The question was which pressure brings the band gap of Sb2TeSe2 (R-3m) to 0.503 eV, give or take 0.020 eV. I answered it with TPSSh runs in VASP. The structures were relaxed first, with HSE06+D3. These calculations used them as they were. We can only run it at 0, 0.5, 1 and 2 GPa.

I started at 0 GPa. That gave 0.814 eV. The first run used a setting at one end of the range, and its value was too high. So only settings on one side are left. Next I tried 0.5 GPa. It gives 0.708 eV.

Drawing a straight line through the last two points gives about 1.47 GPa. The closest I could run was 1 GPa, which gave 0.623 eV. A straight line through the two latest results hits the target near 1.71 GPa. The nearest setting is 2 GPa, and there the result was 0.497 eV. This lies within the tolerance of the target. The search took four runs.